At which biaxial strain in the (10-10) plane does the minimum optical phonon frequency of SrGaSiH (P3m1) reach 119.93 cm⁻¹, within 0.90 cm⁻¹? We answer this with PBEsol calculations in GPAW. We can only run the calculations at -2.4, -1.2, 0, +1.2 and +2.4 %.

We start at 0 % and get 130.59 cm⁻¹. Since the value is too high and one run cannot tell the direction, we also run at +1.2 %. The result is 124.91 cm⁻¹.

Following a straight line through the two latest results, the target should lie near +2.3 %. The run at +2.4 %, the nearest setting, gives 119.32 cm⁻¹. That result is close enough to the target of 119.93 cm⁻¹, and we stop after three runs.

The table below lists all runs described above, in the order in which they were made.

```
strain (%)  min. optical phonon at Γ (cm⁻¹)
0                                    130.59
1.2                                  124.91
2.4                                  119.32
```